The task is to find the share of Ca replaced by Cd at which the Poisson's ratio of CaF2 (fluorite) reaches 0.358, within 0.004. r2SCAN calculations in VASP provide the answer. We can run calculations only at 0, 25, 50, 75 and 100 %.

We start at 50 % and obtain 0.330. That is too low, and one run does not show which way to go, so the second run uses 100 %. It gives 0.361. That meets the target of 0.358 within the tolerance, and the search stops.